This search covers 9 crystals of three elements. It seeks an effective electron mass of 0.171 mₑ (tolerance 0.010 mₑ) and calculates it with PBE in VASP for one candidate at a time. Structural relaxation used a different method, PBE+D3(BJ). The minimum direct gap of each candidate, known from earlier calculations:

| candidate | minimum direct gap (eV) |
|---|---|
| Sn3Se5S (P3m1) | 0.798 |
| GaInSe2 (C2/m) | 0.839 |
| MgCdCl4 (C2/m) | 4.098 |
| ZnPbSe2 (R3m) | 0.759 |
| ZnCdCl4 (P2/m) | 3.695 |
| Mo4Se7S (P3m1) | 1.019 |
| ZnCdCl4 (C2/m) | 3.846 |
| CdHgCl4 (C2/m) | 2.556 |
| Ga4SeS3 (P3m1) | 1.325 |

Earlier results show a pattern for crystals of three elements. Those with a larger minimum direct gap mostly also have a larger effective electron mass, which guides the next pick. First: GaInSe2, with an effective electron mass of 0.188 mₑ. Too high, so next is ZnPbSe2, with its smaller minimum direct gap (0.759 eV). It comes out at 0.172 mₑ. This is the crystal the search was for, and no further candidate is checked.